### Share of Ti replaced by Nb as a control on the maximum atomic spin moment of Ti3Co4Ag (C2/m)

The task: find the share of Ti replaced by Nb at which Ti3Co4Ag (C2/m) has a maximum atomic spin moment of 0.998 μB, within 0.004 μB. We calculate with PBEsol in the unnamed code. We restrict the search to 33.3, 66.7, 83.3 and 100 %, since these are the only settings at which a run is possible.

At 100 %, our first run yields 1.005 μB. Our first choice is the setting at one end of the range, and the result is too high. Only one side is left to search. We continue with 83.3 %, which gives 0.995 μB. We are now within the tolerance, so no further run is needed. The search takes two runs in total.